We want to find, among 9 crystals of space group I-4, one whose band gap is 0.8 eV to within 0.1 eV. Each candidate is calculated in turn with PBEsol+D3(BJ) in SIESTA 5.4.2. The following table lists the mean atomic mass of all candidates, which is already available.

| candidate | mean atomic mass (u) |
|---|---|
| CdCu2SnSe4 | 84.26 |
| Cu2ZnSnSe4 | 78.38 |
| Al2HgS4 | 54.68 |
| Cu2HgSnSe4 | 95.28 |
| ZnCu2GeSe4 | 72.62 |
| BaSrAgSbO6 | 55.06 |
| Mg2SiPbP4 | 50.97 |
| MgZnGe2As4 | 66.83 |
| HgAl2Se4 | 81.49 |

Among crystals of space group I-4, a higher mean atomic mass has mostly gone together with a smaller band gap in earlier results. We use this to choose the next candidate.

Starting with MgZnGe2As4, the band gap is 0.4 eV. Below target. A candidate with a lower mean atomic mass is taken: BaSrAgSbO6, mean atomic mass = 55.06 u, giving 0.7 eV. That matches the target of 0.8 eV closely enough, and this crystal is the one the search was after.